The uniaxial stress of ZrNF (half-Heusler) as a function of strain along [001] under uniaxial stress

The goal is a uniaxial stress of -1.80 GPa for ZrNF (half-Heusler), with a tolerance of 0.40 GPa. We vary the strain along [001] under uniaxial stress and calculate each case with PBEsol in VASP. Not every setting can be computed. The runs are limited to -1, -0.5, +0.5 and +1 %.

Our first run is at +0.5 %. It yields 1.98 GPa.

Here the result is too high. Since more stretching needs more tensile stress, we can tell where to look rather than guess. The next run uses -0.5 %, and it yields -2.01 GPa. We are now within the tolerance, and the search is complete.